### Screening of crystals of space group Pmmm for a target density

The task is to find which of 14 crystals of space group Pmmm has a density of 7.377 g/cm³, within 0.200 g/cm³. The density is calculated for one candidate at a time with PET-OMAD-S in UPET.

For all candidates the mean atomic mass is available in advance:

| candidate | mean atomic mass (u) |
|---|---|
| Zr3TiN4 | 47.20 |
| Si3GeO8 | 23.74 |
| TiNbAl12W2 | 52.01 |
| Al3InN4 | 31.47 |
| ZrTi2TaSi4 | 60.03 |
| Hf2TaNbSi4 | 92.90 |
| Zr2SiGeTe8 | 108.66 |
| RbKBrF | 55.87 |
| TaNbW2 | 160.38 |
| ZrTi2NbSi4 | 49.03 |
| ZrTi2VSi4 | 43.78 |
| Cd8Te7S | 114.03 |
| HfNb3Si4 | 71.19 |
| Ti2TaVSi4 | 55.00 |

Earlier results show that densities of crystals of space group Pmmm mostly rise with their mean atomic masses. The choice of candidates follows this. First run: ZrTi2VSi4, with a density of 4.984 g/cm³. Too low. Moving to a higher mean atomic mass, the next run is HfNb3Si4 (mean atomic mass 71.19 u), with a result of 7.442 g/cm³. The crystal therefore matches the target, and no further candidates are needed.